The question is at which pressure the volume per atom of Zn2Hg2TeSe3 (Pm) reaches 24.1 Å³, within 0.2 Å³. Calculations with PBEsol in the unnamed code provide the answer. Only the settings 0, 2, 4, 6 and 8 GPa can be examined, as the runs are restricted to these values.

Starting at 0 GPa, the calculation gives 26.8 Å³.

Because pressure lowers the volume per atom, a result that is too high points to the side of the range where 4 GPa lies, and the run at that setting gave 25.1 Å³.

The straight line connecting the two latest results crosses the target at about 6.4 GPa, and the nearest available choice, 6 GPa, gives 24.0 Å³.

This is close enough to the target of 24.1 Å³, and the search ended after three runs.